# Searching crystals that contain tin for a chosen minimum direct gap

Goal: among 11 crystals that contain tin, find one whose minimum direct gap is 2.2 eV within 0.1 eV. Method: optB88-vdW calculations in CP2K 2026.2, one candidate after another.

Earlier calculations give the volume per atom of each candidate, as listed below.

```
candidate	volume per atom (Å³)
Si2SnN4 (P2_1/m)	12.6
SnIBr (P3m1)	38.7
SnO2 (Fd-3m)	29.5
Ba3SnS4 (Pm-3m)	32.0
SrSnO2 (P4mm)	18.0
Si2GeSnO8 (Imm2)	9.6
Hf3SnO8 (Immm)	12.6
HfSiGe3SnN8 (Pm)	13.6
HfSnO4 (I4_1/a)	11.6
ZnHgSn2O4 (P4mm)	18.0
KLiSn4I10 (I422)	38.8
```

For crystals that contain tin, earlier results give a useful rule: when the volume per atom is larger, the minimum direct gap is mostly smaller. The choice below follows this rule.

The first calculation is for KLiSn4I10 and gives 1.5 eV. The result is below the target. The next choice is a crystal with a smaller volume per atom: SnO2, at 29.5 Å³. It gives 1.3 eV. Here the rule of thumb fails. The result for SnO2 moved away from the target, so the volume per atom is not the whole story. We keep searching. To raise the result, we choose a smaller volume per atom. The candidate HfSiGe3SnN8 (13.6 Å³) gives 1.4 eV. To raise the result, we choose a smaller volume per atom. The candidate Si2GeSnO8 (9.6 Å³) gives 2.2 eV. This matches the target of 2.2 eV within the tolerance, so this crystal is the one we are looking for.